## Tuning the mean nearest-neighbour distance of NiAs (NiAs type) by biaxial strain in the (0001) plane

Which biaxial strain in the (0001) plane gives NiAs (NiAs type) a mean nearest-neighbour distance of 2.428 Å, to within 0.001 Å? Calculations with PBE in the unnamed plane-wave code are used to find out. Consider only -2.4, -1.6, -0.8 and 0 %, since runs at any other setting are not possible here.

Start with 0 %. The result is 2.455 Å. The current result is too high. It is known that stretching a crystal usually moves its atoms apart. The search therefore moves to -0.8 %, which gives 2.445 Å. A straight line through the last two runs reaches the target at about -2.16 %. The nearest available setting is -2.4 %, which gives 2.428 Å. Since this agrees with the target 2.428 Å within the tolerance, the search stops here.